Which of 12 crystals that contain nitrogen has an effective hole mass of 1.03 mₑ, within 0.04 mₑ? To answer this, we run LDA calculations in GPAW, one candidate at a time. The crystal structures come from an earlier relaxation with PBE.

Each candidate's band gap is known from earlier calculations. The values are as follows.

| candidate | structure | band gap (eV) |
|---|---|---|
| Si5GeN8 | Pm | 3.85 |
| ScInN2 | R-3m | 1.76 |
| ZrSiGeN4 | Pm | 1.73 |
| YGa5N6 | P3m1 | 1.59 |
| AlGa2N3 | P3m1 | 2.32 |
| ScAlGaN3 | P3m1 | 1.24 |
| GaAlN2 | P3m1 | 2.77 |
| Ga2InB3N6 | P3m1 | 0.65 |
| Sc2Al3InN6 | Amm2 | 0.52 |
| HfSiGeN4 | Pm | 1.85 |
| Al4PN3 | Pm | 0.46 |
| B2PN | P3m1 | 0.33 |

Among crystals that contain nitrogen, a larger band gap mostly goes with a larger effective hole mass, according to earlier results. This guides which candidate I pick next.

1. We start with Sc2Al3InN6, whose effective hole mass comes out at 0.59 mₑ.
2. With the result below the target, we turn to a larger band gap. The candidate ScInN2 has a band gap of 1.76 eV and gives 0.41 mₑ.
3. With ScInN2, the result moves the wrong way, contrary to the rule of thumb. This shows that more than the band gap matters, so we keep searching. To raise the result, we look for a crystal with a larger band gap. Si5GeN8, at 3.85 eV, gives 1.05 mₑ.

The search stops here, after three runs, because this crystal meets the target closely enough.